At which biaxial strain in the (0001) plane does the mean nearest-neighbour distance of ZrSiC2 (P3m1) reach 2.0059 Å, within 0.0007 Å? We answer this with MACE-MPA-0 calculations in MACE. The calculations are limited to a fixed set of settings, namely -2, -1, 0, +1 and +2 %.

We start at 0 %, which gives 1.9985 Å.

It is well established that stretching a crystal usually moves its atoms apart. With the current value too low, the sensible next choice is +2 %, and it yields 2.0059 Å. That does it. The run at +2 % gives 2.0059 Å, which meets the target after two runs.